Using PBE in VASP, I looked for the pressure that brings the change in volume per atom of ZnAu2GeS4 (I-42m) to -4.1 %, to within 0.3 %. I should say that runs are possible at 1.5, 3, 4.5 and 6 GPa and at nothing in between.

The first run was at 6 GPa, with a result of -7.4 %. The first run was at one end of the available settings, and its result came out too low. That leaves only the settings on one side, so the next run used 3 GPa, which gives -4.1 %. This result is close enough to -4.1 %, so no further runs are needed. The search took two runs in total.